The search here runs through 12 crystals of four elements, looking for a transverse speed of sound of 2.49 km/s within 0.07 km/s. Each candidate is calculated in turn with PBE, using the unnamed code. For every candidate, the mean nearest-neighbour distance is known from previous calculations:

```
candidate,structure,mean nearest-neighbour distance (Å)
NbMo3C2N2,P3m1,2.176
LaAl2GaO6,R3,1.974
La2ScAlO6,R3,2.071
Zr2SiGeO8,I-4,1.800
HfTiSiGe,Pmma,2.699
LiGe2BiO6,P4/mmm,2.035
Mg6Te2SeS3,P31m,2.537
AlGaCu2O4,P-3m1,1.898
La4ZrHf3O14,R-3m,2.170
YAlInN3,P-3m1,2.262
SrCaNb2O6,P4/mmm,2.182
HfAlWC,R3m,2.331
```

Earlier results for crystals of four elements show that those with a larger mean nearest-neighbour distance mostly have a lower transverse speed of sound, which helps guide the choice. To begin, LiGe2BiO6 is calculated. Its transverse speed of sound is 3.64 km/s. Since the value is above the target, HfAlWC follows, its mean nearest-neighbour distance of 2.331 Å being larger. It returns 2.52 km/s. That matches the target of 2.49 km/s, so this crystal is the one sought.